Here the question was which of 14 films that contain oxygen reaches an ionisation energy of 6.68 eV, to within 0.10 eV. The candidates were done one after another with HSE06@PBE in GPAW 26.7.0. The structures were not relaxed with the same method. That step had been done with PBEsol beforehand.

Previous calculations provide the band gap of all candidates, as follows:

| candidate | crystal structure | film | band gap (eV) |
|---|---|---|---|
| Bi2Se2O(100) | P4/nmm | 8.1 Å | 1.35 |
| Hf2SO3(100) | – | 10 Å, S at the surface | 2.63 |
| BeO(11-20) | wurtzite | 10.8 Å | 7.65 |
| ZrO2(101) | P4_2/nmc | 8.8 Å | 5.75 |
| Zr5Se2O8(101) | – | 15 Å, Se at the surface | 2.42 |
| NbGaO4(001) | C2/m | 6.3 Å | 5.55 |
| Cd2As2O7(110) | C2/m | 5.5 Å | 3.83 |
| ZrGeO4(100) | C2/m | 5.6 Å | 5.32 |
| Na2ZnGeO4(010) | C222_1 | 7.7 Å | 3.93 |
| SrCO3(001) | Pnma | 16.8 Å | 5.24 |
| MgZnO2(11-20) | R3m | 6.5 Å | 3.80 |
| YNbO4(010) | C2/c | 10.9 Å | 5.44 |
| HfSiO4(110) | I4_1/amd | 4.6 Å | 5.79 |
| CaLi2SiO4(100) | I-42m | 12.6 Å | 5.64 |

Among films that contain oxygen, a larger band gap has mostly gone with a higher ionisation energy in earlier results. I used that to guide the choice.

The first candidate is YNbO4(010), and its ionisation energy comes out at 8.31 eV.

Too high, so the next choice is a crystal whose band gap is smaller. That is Hf2SO3(100), at 2.63 eV, and it comes out at 7.21 eV.

That is too high, so the next candidate should have a smaller band gap: Bi2Se2O(100), with a band gap of 1.35 eV. It gives 5.67 eV.

From a linear estimate based on the last two results, a band gap of about 2.19 eV is needed. Among the remaining crystals Zr5Se2O8(101), at 2.42 eV, is nearest to that. It gives 6.37 eV.

So the search ends here with no hit. It is worth seeing how that conclusion is reached. The results and the guiding rule together say the wanted crystal should have a band gap between 2.42 eV and 2.63 eV, and when I checked the candidates we had not run yet, none of them fell between those values. The closest result was Zr5Se2O8(101)'s, at 6.37 eV.